## Finding the pressure at which Be4Te3Se (P-4m2) reaches a target volume per atom

Using GPAW at the LDA level, I search for the pressure that brings the volume per atom of Be4Te3Se (P-4m2) to 18.620 Å³, with a tolerance of 0.070 Å³. I could only run calculations at 0, 2, 4 and 6 GPa, so the answer is restricted to these settings.

I start at 2 GPa and obtain 19.584 Å³.

At this point my result was too high. It is known that pressure lowers the volume per atom, so the next setting I chose was 6 GPa, and it yielded 18.667 Å³.

This is close enough to 18.620 Å³ to meet the tolerance, and I stopped there.